The biaxial strain in the (110) plane required for the band gap of MgZnTe2 (P-4m2) to reach 1.364 eV, within a tolerance of 0.008 eV, is located by a series of PBE+D3(BJ) runs in Quantum ESPRESSO. The geometries used here were obtained from an earlier relaxation with PBE. The accessible settings were limited to 0, +0.8, +1.6 and +2.4 %, and no intermediate values were considered.

A value of 1.473 eV results from the initial calculation at 0 %. The value from the first run at an extreme setting was found to be too high, which left settings on one side only. +1.6 % was taken next and gave 1.368 eV. The target of 1.364 eV is thus met within the tolerance, and no further runs were required.